Among 10 films that contain tin, we look for an ionisation energy of 6.3 eV, give or take 0.1 eV. The candidates are calculated one after another using PBEsol in VASP 6.6.1. From earlier calculations we already know the mean nearest-neighbour distance of each candidate:

| candidate | crystal structure | film | mean nearest-neighbour distance (Å) |
|---|---|---|---|
| Sn2SeS(110) | – | 8 Å, S at the surface | 2.71 |
| SnPb2TeSe2(010) | Immm | 13.1 Å | 2.91 |
| MgSnAs2(110) | I-42d | 6.5 Å | 2.58 |
| ZnSnSb2(110) | – | 9 Å, Sb at the surface | 2.67 |
| HfSnO4(001) | P2_1/c | 8.0 Å | 2.00 |
| SnSe(110) | rock salt | 8.4 Å | 2.77 |
| SnSeS(110) | Imma | 8.0 Å | 2.56 |
| RbSn3(0001) | P6_3/mmc | 5.4 Å | 3.24 |
| SnSiO4(100) | Pmn2_1 | 7.4 Å | 1.82 |
| Ge4SnTe4S(11-20) | R3m | 4.2 Å | 2.67 |

Earlier results give us a hint for films that contain tin. Those whose mean nearest-neighbour distance is larger mostly have an ionisation energy that is lower, so we pick candidates with that in mind.

For Ge4SnTe4S(11-20), the first candidate, we obtain 4.6 eV. The value falls short, so we look for a smaller mean nearest-neighbour distance. HfSnO4(001) has 2.00 Å and gives 6.6 eV. Since the result is above the target, we pick a crystal with a larger mean nearest-neighbour distance, namely SnSeS(110) (2.56 Å). It gives 5.8 eV. After three runs, the search ends without a match. Judging by the results so far and the rule that guided the search, the crystal we want should have a mean nearest-neighbour distance between 2.00 Å and 2.56 Å, but none of the untried candidates falls in that range. The closest result came from HfSnO4(001), at 6.6 eV.